Which of these 10 crystals of space group P3m1 has a mean nearest-neighbour distance of 2.486 Å, to within 0.020 Å? We find out by calculating candidates one after another with PET-MAD-S 1.6 in UPET.

For reference, the known values of mean atomic mass are:

| candidate | mean atomic mass (u) |
|---|---|
| AlIn3As3N | 76.28 |
| AlGaIn2As4 | 78.25 |
| MgCd7Se2S6 | 72.59 |
| ZrSi2C3 | 30.57 |
| HfTiNbN3 | 60.21 |
| Nb2CN | 52.96 |
| AlIn4BN6 | 48.43 |
| GaAlSb2 | 85.06 |
| GeSnC | 67.78 |
| AlGa4BN6 | 33.39 |

The choice is guided by earlier results for crystals of space group P3m1, where a higher mean atomic mass usually came with a larger mean nearest-neighbour distance.

The first candidate is HfTiNbN3, and its mean nearest-neighbour distance comes out at 2.173 Å.

We fell short, so the next pick has a higher mean atomic mass. That is GaAlSb2, with 85.06 u, giving 2.666 Å.

The straight line through the two most recent results hits the target at about 75.99 u in mean atomic mass. Nearest remaining is AlIn3As3N, at 76.28 u, giving 2.355 Å.

A straight line through the last two results puts the target at a mean atomic mass of about 79.98 u. Of the crystals left, AlGaIn2As4 comes nearest, at 78.25 u, and it gives 2.521 Å.

Closing note on this search. The results so far, read together with the guiding rule, put the mean atomic mass of the wanted crystal between 76.28 u and 78.25 u. Among the candidates not yet tried, none has a mean atomic mass in that range. Nearest so far: 2.521 Å, for AlGaIn2As4.